To find where the minimum direct gap of Al4GaP5 (I-4) equals 1.81 eV within 0.02 eV, we vary the thickness of a film with (100) faces and calculate each setting with HSE06@PBE in GPAW. All crystal structures are relaxed beforehand with PBE. We compute this quantity only at 4.4, 8.7, 13.1 and 17.4 Å.

The search begins at 8.7 Å, which yields 1.63 eV.

Being too low, this result needs a second run to indicate the direction. At 4.4 Å, we obtain 1.32 eV.

We reverse direction and run at 17.4 Å, because the last step led away from the target, and obtain 1.80 eV.

The result meets the tolerance, and no further runs are needed.